We look among 11 crystals that contain germanium for one with a density of 6.39 g/cm³, within 0.30 g/cm³. Each candidate is calculated separately with PBE in GPAW. The following table gives the known mean atomic mass of each candidate.

\begin{tabular}{lr}
\hline
candidate & mean atomic mass (u) \\
\hline
HfTaSiGe (Pmmm) & 115.0 \\
Si3GeO8 (Immm) & 23.7 \\
Ge4Se5S3 (C2) & 65.1 \\
HfSiGe2O8 (Pmmm) & 40.0 \\
Si3Ge (Pmma) & 39.2 \\
Mg2AuGe (F-43m) & 79.6 \\
MnCo2RuGe2 (P-3m1) & 69.9 \\
KLaAl2Ge2 (Pmm2) & 62.9 \\
Ta3Ge5 (Pmmm) & 113.2 \\
Pd2SiGe (P2\_1/c) & 78.4 \\
Pd2Ir2Si3Ge (Pm) & 94.3 \\
\hline
\end{tabular}

Earlier results for crystals that contain germanium show that those with a higher mean atomic mass mostly have a higher density. We use this to decide which candidate to try next.

Our first candidate, Si3GeO8, gives 4.62 g/cm³. With the value too low, the next choice is HfSiGe2O8, which has a higher mean atomic mass of 40.0 u and gives 6.50 g/cm³. This is the crystal that meets the target of 6.39 g/cm³, so the search is complete.